**Finding the biaxial strain in the (0001) plane at which YFe3 (R-3m) reaches the wanted volume per atom**

The question here is at which biaxial strain in the (0001) plane the volume per atom of YFe3 (R-3m) reaches 15.257 Å³, within 0.030 Å³. I answered it with MACE-MPA-0 calculations in MACE. I should say that runs are possible at -1.6, -0.8, 0, +0.8 and +1.6 % and at nothing in between.

Starting at 0 %, the result was 15.556 Å³.

Up to now the value is too high. It is known that stretching a crystal usually gives it more volume. Following that, the search moves on to −0.8 %, where the result is 15.405 Å³.

Going by a straight line through the last two points, the target should be reached near −1.58 %. The nearest available setting, −1.6 %, gave 15.254 Å³.

This result is close enough to 15.257 Å³, so no further runs are needed. The search took three runs in total.